**Adjusting biaxial strain in the (11-20) plane to reach a target mean nearest-neighbour distance for CoNiO2 (R-3m)**

The aim is to find the biaxial strain in the (11-20) plane at which the mean nearest-neighbour distance of CoNiO2 (R-3m) reaches 2.073 Å, within 0.003 Å. This is determined with PBE calculations in VASP 6.6.1. Runs are available at -2.4, -1.2, 0, +1.2 and +2.4 % and at no intermediate or further settings.

At +1.2 %, the first calculation gives 2.096 Å. The result so far is too high. Since stretching a crystal usually moves its atoms apart, the next run used 0 %, which gave 2.095 Å.

Since the value moved toward the target but did not reach it, the next run is at −1.2 %, further in the same direction. It gives 2.075 Å. The result is within the tolerance, which ends the search. In total, three runs were needed.